Picking a crystal with a set minimum direct gap from crystals that contain germanium

The question is which of 15 crystals that contain germanium has a minimum direct gap of 2.02 eV, within 0.20 eV. To answer it, the minimum direct gap is calculated with LDA in GPAW 26.7.0, one candidate after the other. The crystal structures had been relaxed with PBE before these calculations. For every candidate, the mean atomic mass is known in advance and given below.

| candidate | structure | mean atomic mass (u) |
|---|---|---|
| CdGePN | P3m1 | 57.5 |
| Si3GeO8 | P2/m | 23.7 |
| YGeSbS4 | I-4m2 | 58.8 |
| ZnGeN2 | Pna2_1 | 41.5 |
| SiGeSn2O8 | Immm | 38.8 |
| LiGeBO4 | I-4 | 22.1 |
| HfSiGeN4 | Pm | 47.9 |
| HfGeO4 | P-42_1m | 52.5 |
| Ge4Te2SeS | C2/m | 82.1 |
| Si3Ge3N8 | Pm | 29.6 |
| Lu2Ge2O5 | P-3m1 | 63.9 |
| Si3GeO8 | P-4 | 23.7 |
| Si3GeO8 | Immm | 23.7 |
| Ge3Sn3N8 | P-6 | 49.0 |
| Zr2GeO6 | C222 | 39.0 |

For crystals that contain germanium, earlier results suggest that the mean atomic mass and the minimum direct gap tend to move in opposite directions. Candidates with a higher mean atomic mass are therefore expected to have a smaller minimum direct gap.

1. First in line is Lu2Ge2O5, with a calculated value of 0.96 eV.
2. The value falls short of the target, so the next choice is HfGeO4, whose mean atomic mass is lower at 52.5 u. Its result is 2.12 eV.

This is the crystal that was sought, and no further candidates need to be checked.